At which biaxial strain in the (0001) plane does the mean nearest-neighbour distance of ZnO (wurtzite) reach 1.9655 Å, within 0.0007 Å? PET-MAD-S 1.6 calculations in UPET answer this. The entries for this crystal cover -1, -0.5, 0, +0.5 and +1 % and no other settings.

First run: 0 %, giving 1.9692 Å.

The last result is too high. As stretching a crystal usually moves its atoms apart, the next candidate is -0.5 %, whose run gives 1.9659 Å. With this run the target of 1.9655 Å is reached within the tolerance, after two runs in all.